Strain along [111] under uniaxial stress as a means of setting the volume per atom of GaP (zinc blende)

We determine the strain along [111] under uniaxial stress at which the volume per atom of GaP (zinc blende) reaches 20.317 Å³ to within 0.020 Å³, using r2SCAN calculations in VASP. The settings considered here are limited to -0.75, 0, +0.75 and +1.5 %.

At 0 %, the first run returns 20.219 Å³. The result to date is too low. It is established that stretching a crystal usually gives it more volume, so the search continues with +1.5 %, for which a value of 20.420 Å³ is obtained. From a linear estimate through the last two points, the target should lie at roughly +0.73 %. At +0.75 %, the closest available setting, we obtain 20.319 Å³. As this matches 20.317 Å³ within the tolerance, the procedure is complete after three runs.